We search 16 crystals of space group P-4m2 for a mean nearest-neighbour distance of 2.04 Å. The tolerance is 0.04 Å. Candidates are calculated one after the other with r2SCAN in VASP.

The table lists the mean atomic mass of each candidate, which is already known.

| candidate | mean atomic mass (u) |
|---|---|
| SiC3 | 16.0 |
| Cu2ICl | 72.4 |
| InAuSe2 | 117.4 |
| HgCdSe2 | 117.7 |
| Al7GaAs8 | 53.6 |
| Mg3CdCu8 | 57.8 |
| Ba3Zr3In2C2 | 93.9 |
| Hf3SnO8 | 65.2 |
| Ca3Zr3In2C2 | 64.8 |
| GaCuS2 | 49.3 |
| GaAs3N4 | 43.8 |
| AlB3N4 | 14.4 |
| Si5Ge6Sn | 57.9 |
| CuGeP2 | 49.5 |
| ZnGeAs2 | 72.0 |
| ZrTiCo2Sb2 | 83.4 |

Among crystals of space group P-4m2, those with a higher mean atomic mass mostly have a larger mean nearest-neighbour distance, according to earlier results. The search uses this trend. We start with InAuSe2. It gives 2.61 Å. Since the value is too high, we try Hf3SnO8. Its mean atomic mass of 65.2 u is lower. The result is 2.04 Å. The tolerance is met. The search is complete after two runs.